Searching crystals that contain silicon for a given formation energy

Using GPAW with PBE, the formation energy is calculated for one of 11 crystals that contain silicon after another, until one comes within 0.04 eV/atom of -0.44 eV/atom.

For each candidate, the volume per atom is known from earlier calculations:

| candidate | structure | volume per atom (Å³) |
|---|---|---|
| Ti3V2Si3 | P6_3/mcm | 14.5 |
| Ni3IrSi2Ge2 | Pm | 13.6 |
| TiPtSi | F222 | 15.3 |
| PdPtSi4 | R-3m | 15.7 |
| HfSi3O8 | Immm | 9.4 |
| TiNbSi2Ge2 | C2 | 15.4 |
| Si3Ge5C4 | Pm | 15.1 |
| Si5Ge4PbC2 | Cm | 19.2 |
| Zr2SiC | Pmm2 | 16.7 |
| Si3Ge9Sn4 | Cm | 26.0 |
| CaZrSi2Ge2 | Imm2 | 20.4 |

Earlier results for crystals that contain silicon show that those with a larger volume per atom mostly have a higher formation energy, which helps guide the choice.

A first calculation for TiPtSi yields a formation energy of -0.57 eV/atom. That is below the target. Next comes TiNbSi2Ge2, with a larger volume per atom of 15.4 Å³, and it gives -0.45 eV/atom. This crystal is within the tolerance, and the search is complete.